One at a time, 14 films with (11-20) faces are examined with LDA in GPAW 26.7.0 to find a crystal whose ionisation energy comes to 5.14 eV, within 0.07 eV. The crystal structures used here had previously been relaxed with PBEsol. Previous calculations have established the band gap of all the candidates, which are summarised in the table below.

| candidate | crystal structure | film | band gap (eV) |
|---|---|---|---|
| Cd2HgTe2Se(11-20) | P3m1 | 9.0 Å | 1.000 |
| CdZnS2(11-20) | R3m | 5.9 Å | 1.962 |
| GaInAsN(11-20) | P3m1 | 3.8 Å | 1.901 |
| Si3SnC4(11-20) | P3m1 | 6.4 Å | 0.687 |
| ZnCdTe2(11-20) | R3m | 4.4 Å | 2.284 |
| GaAlN2(11-20) | – | 8 Å, Al at the surface | 2.180 |
| In2PN(11-20) | R3m | 3.8 Å | 1.583 |
| GaIn2P3(11-20) | P3m1 | 8.1 Å | 1.219 |
| AlGaAsN(11-20) | P3m1 | 3.6 Å | 2.197 |
| AlP(11-20) | wurtzite | 9.7 Å | 1.785 |
| CaLiGaAs2(11-20) | P3m1 | 8.3 Å | 0.547 |
| Al3B5As2N10(11-20) | – | 7 Å, As at the surface | 1.927 |
| KNaZn2P2(11-20) | – | 8 Å, Na at the surface | 1.355 |
| SrZnCdAs2(11-20) | P3m1 | 8.6 Å | 0.474 |

Earlier results for films with (11-20) faces show that those with a larger band gap mostly also have a higher ionisation energy, and this guides the choice among the candidates.

Calculated first, AlP(11-20) has an ionisation energy of 5.96 eV.

The result exceeds the target, and the search turns to a smaller band gap. The choice is Cd2HgTe2Se(11-20), at 1.000 eV, which yields 5.45 eV.

Linear estimation gives a band gap of about 0.523 eV for the target. Among the candidates left, CaLiGaAs2(11-20) lies nearest at 0.547 eV, and its result is 4.30 eV.

The target should lie near a band gap of 0.878 eV, by a straight line through the last two results. Si3SnC4(11-20) has 0.687 eV, the nearest value left. The calculation gives 5.37 eV.

After four runs, the search closes without a match. Taken together with the rule that guided it, the results point to a crystal whose band gap lies between 0.547 eV and 0.687 eV, yet none of the remaining candidates falls in that range. The nearest result was that of Si3SnC4(11-20), at 5.37 eV.